**Finding the biaxial strain in the (10-10) plane at which WSi2 (P6_222) reaches a chosen volume per atom**

Using VASP 6.6.1 and r2SCAN, we look for the biaxial strain in the (10-10) plane at which the calculated volume per atom of WSi2 (P6_222) equals 13.509 Å³, allowing a deviation of 0.020 Å³. Keep in mind that runs are available only at 0, +0.75, +1.5 and +2.25 %, so the answer has to be one of these values.

As a starting point we take +2.25 %, and the result is 13.822 Å³.

Since the value is too high and stretching a crystal usually gives it more volume, there is no need to test settings on the other side. The next run, at +0.75 %, produces 13.506 Å³.

That is close enough to the target of 13.509 Å³, and the search stops after two runs.